Finding the strain along [1-100] under uniaxial stress at which the mean nearest-neighbour distance of Si3N4 (P6_3/m) is 1.7396 Å, within 0.0006 Å, took several CHGNet 0.3.0 calculations in the chgnet package, which I describe below. Bear in mind that the calculations can be set up at -3, -2, -1 and 0 % and at no other settings.

My starting point was -2 %, and the result there was 1.7357 Å. The value so far was too low, and since stretching a crystal usually moves its atoms apart, the next setting had to lie on the side that corrects this. I chose -1 %, which gave 1.7399 Å. Since this lies within the tolerance, the search was complete after two runs. Interpolating between the runs, exactly 1.7396 Å would be reached at about -1.07 %.